My goal was to find, among 8 films that contain tantalum, one whose density of states near the Fermi level comes to 0.39 states/eV per atom within 0.02 states/eV per atom. I ran r2SCAN calculations in VASP for one candidate at a time.

From earlier calculations, the mean nearest-neighbour distance of each candidate is already known:

| candidate | crystal structure | film | mean nearest-neighbour distance (Å) |
|---|---|---|---|
| HfTaN2(11-20) | P-6m2 | 9.0 Å | 2.131 |
| TiTaAl3Co(010) | Amm2 | 3.7 Å | 2.464 |
| TaNb3O8(010) | Cmmm | 10.4 Å | 1.960 |
| TaVRu2(110) | P4/mmm | 8.3 Å | 2.569 |
| TaRu3(111) | Cu3Au type | 8.9 Å | 2.627 |
| TaNb2CN2(110) | I4mm | 4.4 Å | 2.141 |
| TaW3Si8(001) | C2/m | 4.0 Å | 2.511 |
| TaAg(001) | P4/nmm | 18.1 Å | 2.796 |

From what we already know about films that contain tantalum, a higher density of states near the Fermi level usually comes with a larger mean nearest-neighbour distance. That guided the next pick.

I started with TaRu3(111), whose density of states near the Fermi level came out at 1.00 states/eV per atom. The result exceeded the target, and a candidate with a smaller mean nearest-neighbour distance was chosen, HfTaN2(11-20) at 2.131 Å. This gave 0.43 states/eV per atom. Too high. Next I took TaNb3O8(010), whose mean nearest-neighbour distance is smaller (1.960 Å), and got 0.40 states/eV per atom. That makes this the crystal I was after, matching 0.39 states/eV per atom closely enough.